I sought the biaxial strain in the (001) plane at which the strain normal to the plane of Rb2S (antifluorite) reaches 0.601 % within 0.100 %, using PBEsol calculations in Quantum ESPRESSO 7.5. Calculations can be carried out only at the following settings: -1.6, -0.8, +0.8 and +1.6 %.

The first run, at -1.6 %, gave 1.184 %. The value obtained so far was too high. Since a crystal that is stretched in a plane usually gets thinner across it, I chose +0.8 % as the next setting, which gave -0.564 %. The last two runs, joined by a straight line, point to about -0.80 %. At -0.8 %, the closest available setting, I obtained 0.583 %. The result agrees with the target within the tolerance, and the search was complete after three runs.